## Finding the biaxial strain in the (0001) plane that gives Sr3HfTi2O9 (P-3m1) a chosen density

For Sr3HfTi2O9 (P-3m1), which biaxial strain in the (0001) plane gives a density of 6.06 g/cm³, within 0.02 g/cm³? We answer this with calculations in MACE 0.3.16, using MACE-MPA-0. Only the settings -3, -1.5, 0, +1.5 and +3 % are available for calculation.

A first calculation at +1.5 % yields 5.74 g/cm³. The current value is too low. It is known that stretching a crystal usually lowers its density, so the appropriate next step is 0 %, for which the value is 5.85 g/cm³. A linear estimate from the last two runs puts the target at roughly −2.9 %. We therefore run at −3 %, the closest available setting, and obtain 6.07 g/cm³. This is within the tolerance of the target, and the search is complete.